## Target minimum direct gap of AlGa2As3 (P3m1): determination of the biaxial strain in the (10-10) plane

Calculations with G0W0@PBE in VASP determine the biaxial strain in the (10-10) plane at which the minimum direct gap of AlGa2As3 (P3m1) comes to 1.30 eV, within 0.01 eV. The crystal structures were relaxed beforehand with PBE. The choice of setting is restricted to -2.4, -1.6, -0.8 and 0 %.

First run: 0 %, with 1.20 eV. Since the first run, at an extreme setting, came out too low, only the settings on one side remain. Setting -1.6 % follows and gives 1.28 eV. The last step fell short in the right direction, so -2.4 %, further on, comes next: 1.30 eV. This meets the target within the tolerance, and no further runs are needed.